This search looks for the pressure giving GaCo (CsCl type) a density of 9.812 g/cm³, with a tolerance of 0.040 g/cm³. Each run is an r2SCAN calculation in GPAW. For reference, the available settings are 0, 5, 10, 15 and 20 GPa, and no others.

First run at 0 GPa: 9.212 g/cm³.
10 GPa was chosen next because pressure raises the density and the last value was too low. It comes out at 9.621 g/cm³.
By a linear estimate the target sits at about 14.7 GPa, so the next run is at the nearest available setting, 15 GPa. Result: 9.805 g/cm³.
Inside the tolerance, so no further runs are needed. Three runs in all.

For the record, every run described above, oldest first:

```
pressure (GPa)	density (g/cm³)
0	9.212
10	9.621
15	9.805
```